Which of 10 crystals that contain platinum has a shear modulus of 76.51 GPa, within 2.00 GPa? The shear modulus is calculated with SevenNet-l3i5 in SevenNet, one candidate at a time. Known values of the formation energy, from earlier calculations, for each candidate:

```json
[
  {"candidate": "NiPt3Si3Ge (Pm)", "formation energy (eV/atom)": -0.5828},
  {"candidate": "La9Pd2Pt4 (P1)", "formation energy (eV/atom)": -0.8920},
  {"candidate": "CoNiPtRu (Pmmm)", "formation energy (eV/atom)": 0.0635},
  {"candidate": "MnCoNiPt (Pmm2)", "formation energy (eV/atom)": -0.0844},
  {"candidate": "Cu2AgPt (R3m)", "formation energy (eV/atom)": 0.0061},
  {"candidate": "InPt3 (Cu3Au type)", "formation energy (eV/atom)": -0.3847},
  {"candidate": "NiPtSi (P6_3/mmc)", "formation energy (eV/atom)": -0.5407},
  {"candidate": "Fe5Co4Pt (P4/mmm)", "formation energy (eV/atom)": -0.1220},
  {"candidate": "PtIrW2 (Pmm2)", "formation energy (eV/atom)": -0.2989},
  {"candidate": "MnFe2Pd5Pt4 (Pmmm)", "formation energy (eV/atom)": -0.1899}
]
```

Earlier results for crystals that contain platinum show that those with a higher formation energy mostly have a higher shear modulus. This guides the choice.

With Fe5Co4Pt as the starting point, the result is 83.88 GPa. That is too high, so a crystal with a lower formation energy is next: MnFe2Pd5Pt4, whose formation energy is −0.1899 eV/atom. It gives 77.29 GPa. That matches the target of 76.51 GPa, so this is the crystal the search was looking for. Total: two runs.